The task is to find the pressure that brings the lattice parameter a of La2SO2 (P-3m1) to 3.92 Å, within 0.01 Å. Each run is a PBEsol calculation in VASP. Only the settings 0, 4, 8 and 16 GPa are open to us.

At 0 GPa, the first run yields 4.02 Å. At this point the value is too high. A known fact helps here: pressure usually shortens the lattice parameters. It points the search toward 4 GPa. The value for 4 GPa is 3.97 Å. Fitting a straight line to the last two runs gives about 8.0 GPa. So the next run is at 8 GPa. It gives 3.94 Å. The last step went the right way but not far enough. So the next run is at 16 GPa, further on. It gives 3.88 Å. 8 GPa and 16 GPa are neighbouring settings. The target of 3.92 Å lies between their results. Neither result is within the tolerance. The closest run is 8 GPa, at 3.94 Å. A straight line between the two results reaches the target at about 10.7 GPa.